# Searching crystals of the CsCl type for a wanted value of maximum zone-centre phonon frequency without LO shift

Using PBEsol in Quantum ESPRESSO 7.5, we calculated the maximum zone-centre phonon frequency without LO shift of one candidate at a time, looking among 15 crystals of the CsCl type for a value of 119.0 cm⁻¹ within 7.0 cm⁻¹.

Before any runs were made, the mean atomic mass of every candidate was available, and the table listed it.

| candidate | mean atomic mass (u) |
|---|---|
| TiPt | 121.47 |
| ScPd | 75.69 |
| LaZn | 102.14 |
| YCd | 100.66 |
| ScNi | 51.82 |
| TlBr | 142.14 |
| ScPt | 120.02 |
| MgCu | 43.93 |
| FeRh | 79.38 |
| AlPt | 111.03 |
| BePd | 57.72 |
| AlRh | 64.95 |
| HfRu | 139.78 |
| NbMo | 94.43 |
| HfPb | 192.84 |

Among crystals of the CsCl type, earlier results showed that the maximum zone-centre phonon frequency without LO shift was mostly lower where the mean atomic mass was higher. The search followed this trend.

We began with FeRh and obtained 202.9 cm⁻¹. The last value exceeded the target, so ScPt, with its higher mean atomic mass of 120.02 u, was calculated next, giving 168.5 cm⁻¹. According to a straight line through the two latest points, the target corresponded to a mean atomic mass near 178.50 u. We chose HfPb, whose mean atomic mass of 192.84 u came closest, and obtained 118.7 cm⁻¹. This crystal fell within the tolerance, so the search was complete after three runs.